# Density of Si7Ge3C4 (R3m) as a function of biaxial strain in the (0001) plane

For Si7Ge3C4 (R3m), the biaxial strain in the (0001) plane is sought that gives a density of 3.996 g/cm³, with a tolerance of 0.006 g/cm³. All runs use PBE in VASP 6.6.1. Calculations can be carried out at the following settings only: -2.25, -1.5, -0.75 and 0 %.

An initial run at -0.75 % returns 3.913 g/cm³.

The current result is too low. It is known that stretching a crystal usually lowers its density, so the search moves to -2.25 %, where the value is 3.993 g/cm³. At -2.25 %, with 3.993 g/cm³, the target is met. The search took two runs.